Which biaxial strain in the (010) plane gives CaH2 (Pnma) the band gap we want

Here's the question. At what biaxial strain in the (010) plane does the band gap of CaH2 (Pnma) reach 2.892 eV, within 0.006 eV? We answer it with PBE calculations in Quantum ESPRESSO. We can't pick any setting we like. We can run at -2.4, -1.6, -0.8 and 0 %, and only there.

The first run is at 0 %, and it gives 3.012 eV. The first run used the extreme setting. Its value came out too high. That leaves one direction. We try -0.8 % and get 2.987 eV.

Still short of the target. We go further, to -2.4 %. There it's 2.890 eV. Close enough to 2.892 eV. We can stop.

The table below lists every run so far, in order.

| strain (%) | band gap (eV) |
|---|---|
| 0 | 3.012 |
| -0.8 | 2.987 |
| -2.4 | 2.890 |